The search is for one of 13 crystals that contain sodium with a band gap of 3.306 eV, give or take 0.200 eV. Each candidate is calculated in turn with r2SCAN+D4 in VASP. Earlier calculations already give the volume per atom of each candidate, as listed below.

| candidate | volume per atom (Å³) |
|---|---|
| NaHO (Cmcm) | 10.2 |
| NaInSe2 (R-3m) | 23.7 |
| NaMgAs (P4/nmm) | 22.6 |
| NaCl (rock salt) | 21.4 |
| NaCdCO3F (P-6m2) | 13.0 |
| NaI (I4_1/amd) | 37.1 |
| K3NaTe2O6 (P-3) | 18.0 |
| NaInCl4 (P3m1) | 24.4 |
| NaHO (P2_1/m) | 10.2 |
| NaInI4 (P3m1) | 35.4 |
| Na3TeF (Pm-3m) | 20.1 |
| Na2S (antifluorite) | 22.6 |
| NaTlSe2 (I-4m2) | 25.9 |

Previous results give us a rule of thumb for crystals that contain sodium. When their volume per atom is larger, their band gap is mostly smaller, and this guides the choice.

The first candidate is NaInI4, with a band gap of 0.000 eV.

The result is below the target, so we turn to a crystal with a smaller volume per atom, namely Na3TeF (20.1 Å³), which gives 3.126 eV.

This is the crystal we were looking for.